**Dependence of the lattice parameter b of Si5Sn (Imm2) on share of Si replaced by Al**

At which share of Si replaced by Al does the lattice parameter b of Si5Sn (Imm2) equal 11.9646 Å, within 0.0080 Å? r2SCAN calculations in VASP 6.6.1 are used to answer this. Runs are available at 0, 4, 10 and 20 % and at no intermediate or further settings.

The first calculation is done at 4 % and gives 11.9477 Å.

Too low a value was obtained. With only one run the direction is unknown, so a second one is done at 10 %. It gives 11.9689 Å. This is sufficiently close to the target of 11.9646 Å, so the search ends after two runs.